Target transverse speed of sound: 2.937 km/s, within 0.100 km/s. Candidates: 11 crystals of two elements. Calculated one by one, LDA, GPAW 26.7.0. Earlier calculations give the volume per atom of each candidate. They are listed below.

| candidate | structure | volume per atom (Å³) |
|---|---|---|
| AlRu | CsCl type | 12.914 |
| ZrRu | CsCl type | 16.420 |
| InNi | CsCl type | 14.313 |
| CeB6 | Pm-3m | 9.549 |
| PdGe2 | fluorite | 17.394 |
| Nb7Au | Im-3m | 16.878 |
| LaNi2 | cubic Laves | 15.277 |
| Pd3Ru | Cu3Au type | 13.861 |
| Au3N | ReO3 type | 18.956 |
| ScRu | CsCl type | 15.386 |
| Ni3Sn | Cu3Au type | 11.990 |

For crystals of two elements, a larger volume per atom mostly goes with a lower transverse speed of sound. That is from earlier results. We use it to pick the next candidate.

Au3N first. Result: 1.412 km/s. This is below the target, so a crystal with a smaller volume per atom is next: LaNi2, with 15.277 Å³. It gives 1.992 km/s. Under target, so smaller volume per atom next. Candidate AlRu, volume per atom 12.914 Å³. Result: 3.803 km/s. Linear estimate for volume per atom: 14.044 Å³. Pd3Ru is closest among those left, with 13.861 Å³. Value 2.875 km/s. Pd3Ru meets the target with 2.875 km/s. Done after four runs.